The target was a Debye temperature of 518.92 K, within 10.00 K, among 10 crystals of three elements. Each candidate was calculated separately with MACE-MPA-0 in MACE.

Values of the mean nearest-neighbour distance, taken from earlier calculations, were available for all candidates and are listed below.

```
candidate,structure,mean nearest-neighbour distance (Å)
Sc3AlN,Pm-3m,2.3866
Pt2SiGe,Pmc2_1,2.4459
MgSnO3,cubic perovskite,2.1776
Si6SnC,Pm,2.1726
Zr3RuN4,I4/mmm,2.2332
Al3CuRu,I4mm,2.5681
AlInAs2,Amm2,2.7617
In3As2P,P3m1,2.6289
Co4Ag3Pd,R-3m,2.7102
GePbO4,Cmmm,1.9705
```

The choice of candidates followed earlier results for crystals of three elements, in which a larger mean nearest-neighbour distance mostly came with a lower Debye temperature.

1. The search started with AlInAs2, for which the result was 285.40 K.
2. Since the value was below the target, the search moved to a smaller mean nearest-neighbour distance with Zr3RuN4, at 2.2332 Å, which gave 516.07 K.

With this result, the crystal that had been sought was found after two runs.